The goal is to find, among 11 crystals of space group Pc, one with a band gap of 0.61 eV ± 0.10 eV. Each candidate is calculated with PBEsol in GPAW. Earlier calculations give the following values of mean nearest-neighbour distance for the candidates.

| candidate | mean nearest-neighbour distance (Å) |
|---|---|
| Ta2AsP | 2.5396 |
| VSnSe4 | 2.5587 |
| ZrSnO4 | 2.0297 |
| Li2MnSnS4 | 2.3856 |
| AlGaInAs3 | 2.4821 |
| VMoSe4 | 2.4943 |
| ScTaO4 | 1.9982 |
| AlGaAg2Te4 | 2.6586 |
| ZrSnS4 | 2.5448 |
| Ga3AlAs4 | 2.4613 |
| ZrVSe4 | 2.5243 |

For crystals of space group Pc, earlier results link a larger mean nearest-neighbour distance to a smaller band gap in most cases. This trend guides which candidate is tried next.

We start with ZrSnO4. Its band gap comes out as 3.05 eV. Too high. The next candidate, VMoSe4, has a larger mean nearest-neighbour distance of 2.4943 Å and gives 0.00 eV. A linear estimate from the last two results points to a mean nearest-neighbour distance near 2.4014 Å. The closest remaining candidate is Li2MnSnS4, at 2.3856 Å, with a result of 0.88 eV. A straight line through the last two results puts the target at a mean nearest-neighbour distance of about 2.4190 Å. Of the remaining candidates, Ga3AlAs4 comes nearest (2.4613 Å) and gives 0.66 eV. The search therefore ends here, with this crystal as the one sought.